# Finding the pressure that gives LiZnAs (half-Heusler) a chosen volume per atom

Our question concerns LiZnAs (half-Heusler): which pressure yields a volume per atom of 15.9 Å³ within 0.1 Å³? We proceed by running PBEsol calculations in Quantum ESPRESSO 7.5. Since calculations could be done at 0, 1.5, 3, 4.5 and 6 GPa only, the question must be answered among these values.

A first calculation at 0 GPa yields 16.9 Å³. Because pressure lowers the volume per atom and the current value is too high, the search moves to 1.5 GPa. The result there is 16.5 Å³. We are closer but not there yet. Going further, to 3 GPa, yields 16.2 Å³. A straight line through the last two runs reaches the target at about 4.5 GPa. The nearest available setting is 4.5 GPa, which gives 15.9 Å³. The result is therefore acceptable and no further runs are needed.